### Tuning of the volume per atom of Ca3LiMgB3N6 (R-3m) by biaxial strain in the (0001) plane

The biaxial strain in the (0001) plane at which the volume per atom of Ca3LiMgB3N6 (R-3m) reaches 11.822 Å³ within 0.030 Å³ is sought. It is determined by SevenNet-l3i5+D3(BJ) calculations with SevenNet. Only 0, +1.2, +2.4 and +3.6 % are supported as settings for new runs.

The calculation at 0 % yields 11.612 Å³.

It is known that stretching a crystal usually gives it more volume. With the current value too low, +2.4 % was therefore chosen next, and 12.002 Å³ was obtained.

A straight line through the last two runs reaches the target at about +1.3 %. The nearest available setting is +1.2 %, which gives 11.803 Å³.

With this, 11.822 Å³ is matched within the tolerance after three runs, and the search is closed.